Sought is the one among 13 crystals of space group P6_3mc that contain nitrogen whose band gap equals 2.3 eV within 0.1 eV. Each candidate is calculated in turn with PBEsol using Quantum ESPRESSO 7.5.

For each candidate, earlier calculations provide the mean nearest-neighbour distance:

```
candidate,mean nearest-neighbour distance (Å)
Ga3PN2,2.01
In4PN3,2.21
In2BN3,1.85
GaInN2,1.98
CuCSN,1.47
MoN,2.13
Sc2BN3,1.82
Ga2InN3,1.97
Sc5C3N,2.13
WN,2.15
CrN,1.96
AlB3N4,1.62
LiRuN,2.05
```

Earlier results for crystals of space group P6_3mc that contain nitrogen show that those with a larger mean nearest-neighbour distance mostly have a smaller band gap. This guides the choice of candidates. A first calculation, for Ga3PN2, yields a band gap of 0.0 eV. This is too low, so a crystal with a smaller mean nearest-neighbour distance comes next: AlB3N4, whose mean nearest-neighbour distance is 1.62 Å. It gives 4.8 eV. The last two results, joined by a straight line, point to a mean nearest-neighbour distance of about 1.82 Å. Taking Sc2BN3 (1.82 Å), the closest remaining, gives 2.3 eV. The target of 2.3 eV is met within the tolerance by this crystal, and no further candidates are needed.